To find which of 14 crystals of three elements reaches an effective hole mass of 0.445 mₑ (within 0.050 mₑ), I calculated candidates one after the other using PBE+D3(BJ) in GPAW 26.7.0. All structures had been relaxed beforehand with PBE.

For each candidate, the band gap is known from previous calculations:

| candidate | structure | band gap (eV) |
|---|---|---|
| Lu2ZnS4 | spinel | 0.698 |
| Zn4Te3Se | P3m1 | 0.600 |
| AlGa3O6 | R3 | 3.020 |
| MgZn3Te4 | Cm | 1.183 |
| Li3PS4 | I-42m | 2.789 |
| Ga3In2P5 | Imm2 | 0.919 |
| Zn3HgS4 | P3m1 | 0.834 |
| PbGeO3 | R32 | 0.966 |
| Au2BrCl | I4_1md | 2.009 |
| Al2SbAs | Pmc2_1 | 0.891 |
| Cu2ICl | Pmc2_1 | 0.525 |
| AlGaS3 | R-3 | 1.376 |
| Ga8SbP7 | Cm | 0.464 |
| GaBP2 | P3m1 | 0.381 |

Earlier results for crystals of three elements show that those with a larger band gap mostly have a larger effective hole mass as well, so I used that to guide the choice.

First up was PbGeO3, with a result of 0.795 mₑ.

Since the result was too high, I moved to a crystal with a smaller band gap, Ga8SbP7 (0.464 eV), and got 0.197 mₑ.

The last two results, joined by a straight line, point to a band gap of about 0.672 eV. Among those left, Lu2ZnS4 is closest with 0.698 eV. Its result was 0.432 mₑ.

That puts it within the tolerance, so I stopped the search with this crystal.